Calculations with PBEsol in VASP serve to locate the strain along [110] under uniaxial stress at which ZrWTe8 (P422) reaches a volume per atom of 29.13 Å³, within 0.02 Å³. Runs are possible at 0, +0.8, +1.6 and +2.4 % only, so the answer has to be one of these settings.

The first run, at 0 %, gives 28.87 Å³.

So far the result is too low, and because stretching a crystal usually gives it more volume, the search moves to +0.8 %. There the calculation gives 29.00 Å³.

Linear estimation from the last two runs gives about +1.60 %. At +1.6 %, the closest setting available, the result is 29.14 Å³.

Here the target of 29.13 Å³ is met within the tolerance, after three runs in total.